The question is which of 10 crystals of space group P1 has a band gap of 3.17 eV, within 0.10 eV. I calculate the band gap with PBE+D3(BJ) in VASP 6.6.1, one candidate at a time. Each candidate's mean atomic mass, already known beforehand, is in the table below.

```
candidate     mean atomic mass (u)
H4C6NClO2                       11
WS2                             83
H3CCl                           10
H14C4N10Cl2O                     9
MgH16Cl2O8                       9
TiO2                            27
H21ClO10                         7
Zr12C                           85
H5C2Cl                           8
WSe2                           114
```

The choice follows a trend from earlier results for crystals of space group P1: a higher mean atomic mass mostly comes with a smaller band gap.

The first candidate is H3CCl, with a band gap of 5.33 eV.

Since the result lies above the target, I pick WS2, whose mean atomic mass is higher at 83 u. It gives 0.95 eV.

The value is too low. Next is TiO2, with a lower mean atomic mass of 27 u, and it gives 1.30 eV.

Since the result lies below the target, I pick H4C6NClO2, whose mean atomic mass is lower at 11 u. It gives 3.11 eV.

This meets the target 3.17 eV within the tolerance, and the search ends with this crystal.